**Selecting by longitudinal speed of sound from a set of crystals of three elements**

We look for a crystal with a longitudinal speed of sound of 3.57 km/s, give or take 0.20 km/s, among 12 crystals of three elements. The calculations use PET-OMat-S in UPET 0.3.1 and are done for one candidate at a time. We start from known values. The volume per atom of each candidate has been calculated before, and the table shows the results.

| candidate | structure | volume per atom (Å³) |
|---|---|---|
| TaNbW2 | C2/m | 17.1 |
| ZrV6N7 | R-3 | 9.4 |
| Mn2ZnAg | P4/mmm | 15.1 |
| AlBP2 | P3m1 | 16.1 |
| Al8Cu3Pt | C222 | 15.4 |
| MgCd4Se5 | R3m | 29.3 |
| HfTi7N8 | P2/m | 9.9 |
| Mn2Co5Pt | P4/mmm | 11.4 |
| ZrGe5Pb4 | I-4 | 32.8 |
| HfTa2Si6 | C222 | 15.2 |
| TiAl10W | P312 | 15.8 |
| GaBN2 | R3m | 8.8 |

We can be guided by a trend seen before in crystals of three elements: those with a larger volume per atom mostly have a lower longitudinal speed of sound.

We start with Mn2ZnAg. The calculation gives 4.25 km/s. Too high. We therefore choose TaNbW2, whose volume per atom is larger (17.1 Å³), and find 4.55 km/s. Here the guide fails, since TaNbW2 moved away from the target. The volume per atom is only part of the story, so we keep searching. Since the value is too high, we look for a larger volume per atom. MgCd4Se5, at 29.3 Å³, gives 3.64 km/s. Since this crystal meets the target, the search is finished after three runs.